This entry identifies which of 12 crystals that contain nitrogen has an effective hole mass of 0.774 mₑ, within 0.030 mₑ. It calculates the effective hole mass for one candidate at a time with LDA in CP2K 2026.2. The calculations use crystal structures relaxed beforehand with another method, PBE. For each candidate, the band gap is already known from earlier calculations:

| candidate | structure | band gap (eV) |
|---|---|---|
| AlGa5N6 | P31m | 2.050 |
| Sc2AlN3 | C2/m | 0.323 |
| Y2ScAl3N6 | Pmmm | 0.694 |
| AlGa2In3N6 | Cm | 0.552 |
| Al2Ga3In3N8 | Cm | 0.761 |
| Sc4InN5 | C2/m | 0.657 |
| Al2GaN3 | Pm | 3.051 |
| Sc4InN5 | I4/m | 0.901 |
| YScIn2N4 | Fmmm | 1.102 |
| YScAlN3 | Pmmm | 0.416 |
| Si2N2O | Cmc2_1 | 5.427 |
| Mg2SiSnN4 | I-4 | 2.190 |

The search relies on a trend from earlier results for crystals that contain nitrogen: where the band gap is larger, the effective hole mass is mostly larger as well. The first candidate is AlGa5N6. Its effective hole mass is 0.446 mₑ. The result falls short of the target. The search moves to a larger band gap and takes Al2GaN3 (3.051 eV), which gives 0.598 mₑ. The value is too low, so Si2N2O, with a larger band gap of 5.427 eV, comes next and gives 2.121 mₑ. After three runs, the search stops with no crystal found. The results and the guiding rule give the wanted crystal a band gap between 3.051 eV and 5.427 eV, yet none of the untried candidates lies there. Al2GaN3 comes closest, with 0.598 mₑ.